Reaching a wanted minimum direct gap in ScGa2InN4 (P3m1): a scan of the strain along [0001] under uniaxial stress

For ScGa2InN4 (P3m1), the strain along [0001] under uniaxial stress is varied until the minimum direct gap reaches 1.563 eV within 0.004 eV, with each run calculated by r2SCAN in GPAW 26.7.0. Before these calculations, the structures were relaxed with a different method, PBEsol. The choice is limited to -1, -0.5, 0, +0.5 and +1 %, because runs were possible only at these settings.

The search begins at 0 %, and the result there is 1.524 eV. This is too low, and one run does not show which way to go, so a second run is made at -0.5 %. It gives 1.544 eV. The last two runs give a linear estimate of about -0.97 %. The nearest setting to this is -1 %, where the result is 1.562 eV. The difference from the target is within the tolerance, and the search was complete after three runs.